To find a crystal among 9 antimony-doped crystals with a substitution energy of 7.291 eV (within 0.300 eV), I calculated candidates one at a time using r2SCAN in VASP 6.6.1. The table below lists the change in volume per atom of each candidate, as known from earlier calculations.

<table>
<tr><th>candidate</th><th>crystal structure</th><th>defect</th><th>change in volume (%)</th></tr>
<tr><td>Ge4Te3Se</td><td>Cm</td><td>Sb-doped, cell of 24 atoms</td><td>-1.5</td></tr>
<tr><td>Ir2P</td><td>antifluorite</td><td>Sb-doped, cell of 24 atoms</td><td>3.5</td></tr>
<tr><td>ZrNi4Sn</td><td>F-43m</td><td>Sb-doped, cell of 24 atoms</td><td>0.4</td></tr>
<tr><td>MgCu4Sn</td><td>F-43m</td><td>Sb-doped, cell of 24 atoms</td><td>0.5</td></tr>
<tr><td>Mg2BeCd2Te5</td><td>R3m</td><td>Sb-doped, cell of 30 atoms</td><td>-0.1</td></tr>
<tr><td>Zr2TaNb5N5</td><td>Pmm2</td><td>Sb-doped, cell of 26 atoms</td><td>2.7</td></tr>
<tr><td>BaTiB2O6</td><td>R-3</td><td>Sb-doped, cell of 40 atoms</td><td>2.9</td></tr>
<tr><td>Ba2MgWO6</td><td>Fm-3m</td><td>Sb-doped, cell of 40 atoms</td><td>3.9</td></tr>
<tr><td>GeSiC2</td><td>P-4m2</td><td>Sb-doped, cell of 32 atoms</td><td>1.9</td></tr>
</table>

Among antimony-doped crystals, a larger change in volume per atom mostly goes with a higher substitution energy, at least in earlier results. That is a useful guide here.

First up is Sb-doped Zr2TaNb5N5, which gives 4.245 eV. Since the result is below the target, I picked Sb-doped Ba2MgWO6, with a larger change in volume per atom of 3.9 %, and got 7.127 eV. This crystal matches 7.291 eV within tolerance, which ends the search.